Our goal here: a volume per atom of 17.004 Å³ for TaGe2 (P6_222), within 0.020 Å³, by choosing the right strain along [0001] under uniaxial stress. All runs are done with optB88-vdW in SIESTA. Calculations are limited to this set: -1.5, 0, +1.5 and +3 %.

Our starting point is 0 %, with a result of 16.710 Å³. The result so far is too low. Since stretching a crystal usually gives it more volume, the next run uses +3 %, which gives 17.014 Å³.

That is close enough to 17.004 Å³, and the search ends after two runs. For the record, interpolation between runs gives about +2.90 % for exactly 17.004 Å³.